Finding the pressure at which BaS (zinc blende) attains a chosen width of the top valence band

The aim here is to find at which pressure the width of the top valence band of BaS (zinc blende) comes to 0.72 eV, within 0.01 eV. I answer this with PBE calculations in the unnamed code. Calculations can be carried out only at the following settings: -2, -1, 0, 0.3, 0.7, 1.5, 3, 5 and 7.5 GPa.

I started the search at 0 GPa, which gave 0.67 eV. The result is too low, but one point cannot show the direction of change, so I added a run at 1.5 GPa. This gave 0.77 eV. A linear estimate from the last two runs places the target near 0.75 GPa. I therefore ran at 0.7 GPa, the closest setting available, and obtained 0.72 eV. With this value inside the tolerance, I stopped the search after three runs in total.